Pressure needed to reach a target maximum atomic spin moment for TaVSe5 (I4mm)

Goal: find the pressure at which TaVSe5 (I4mm) has a maximum atomic spin moment of 0.021 μB within 0.060 μB, using PW91 calculations in SIESTA. Structures used here were relaxed beforehand with PBE. At settings other than 0, 1.5, 3 and 4.5 GPa, no runs can be done.

With 1.5 GPa as the starting point, the value is 0.941 μB. That is too high, and one run does not show which way to go, so a second run follows at 4.5 GPa. It gives 0.054 μB. The target of 0.021 μB is met within the tolerance, and the search is complete after two runs.